On the choice of biaxial strain in the (11-20) plane that gives Ni3Au3Sn2 (R-3m) a desired mean nearest-neighbour distance

The question here is at which biaxial strain in the (11-20) plane the mean nearest-neighbour distance of Ni3Au3Sn2 (R-3m) reaches 2.591 Å, within 0.001 Å, and calculations with PBEsol in the unnamed code are used to answer it. At our disposal are runs at the settings -1.5, -0.75, 0, +0.75 and +1.5 % and at no others, and it is within this set that the answer has to be found.

Starting at -0.75 %, one obtains 2.576 Å. It is known that stretching a crystal usually moves its atoms apart. With the current value too low, this fixes the side on which the search must continue, and the run with 0 % returned 2.581 Å.

A linear estimate from the last two results places the target at about +1.50 %, so the next run is made at +1.5 %, the closest setting available, and gives 2.591 Å. The result falls within the tolerance of the target, and the search is complete after three runs.